The target is a maximum zone-centre phonon frequency without LO shift of 308 cm⁻¹, with a tolerance of 10 cm⁻¹. We compute candidates from 11 crystals of space group C2/m one after the other, using PET-MAD-S 1.6+D3(BJ) in UPET 0.3.1. The following table gives the bulk modulus of the candidates, as obtained in earlier calculations.

| candidate | bulk modulus (GPa) |
|---|---|
| HfPtS4 | 40.0 |
| NaIn2AgS4 | 63.0 |
| Sb4Te3S3 | 29.4 |
| PtSnS4 | 45.0 |
| Ga2Se5 | 22.6 |
| YSc2InN4 | 178.9 |
| YSc5N6 | 189.5 |
| Hf3Se2S4 | 30.1 |
| Y2ScInN4 | 173.6 |
| LiBiCl4 | 17.3 |
| Li2InBiS4 | 50.0 |

For crystals of space group C2/m, earlier results link a higher bulk modulus with a higher maximum zone-centre phonon frequency without LO shift in most cases. The next choice relies on this.

We begin with LiBiCl4 and find 269 cm⁻¹. Too low. Next comes Hf3Se2S4, with a higher bulk modulus of 30.1 GPa. We obtain 316 cm⁻¹. With its value inside the tolerance around the target of 308 cm⁻¹, this crystal completes the search after two runs.